The aim here is to find the pressure at which NbN (rock salt) attains a change in volume per atom of -1.86 %, to within 0.10 %. The answer comes from calculations with PBE, run in VASP. Within this study, a crystal can be computed at 2.5, 5, 7.5 and 10 GPa only.

The search begins at 5 GPa, where the result is -1.56 %.

Because the value is above the target and its trend is not yet known, the next run is placed at 7.5 GPa. It gives -2.29 %.

No setting met the target. The results at 5 GPa and 7.5 GPa, which are neighbouring settings, bracket -1.86 %, yet neither lies within the tolerance. The closer of the two is 5 GPa, at -1.56 %, and a straight-line interpolation between them reaches the target near 6.0 GPa.